Locating a target in-plane stress for InAlN2 (P3m1) by scanning the biaxial strain in the (10-10) plane

The target is an in-plane stress of -3.4 GPa (within 0.7 GPa) for InAlN2 (P3m1). Calculations with PET-MAD-S 1.6 in UPET 0.3.1 locate the required biaxial strain in the (10-10) plane. Within this study, simulations are restricted to -2, -1, +1 and +2 %.

The first run, at +2 %, gives 6.5 GPa. Because more stretching needs more tensile stress, a result that is too high points to +1 % as the next setting. This run gives 3.3 GPa. From a straight line through the two latest results, the target lies near -1.1 %. We use -1 %, the closest setting, and obtain -3.4 GPa. This lies within the tolerance of the target, so the search ends after three runs.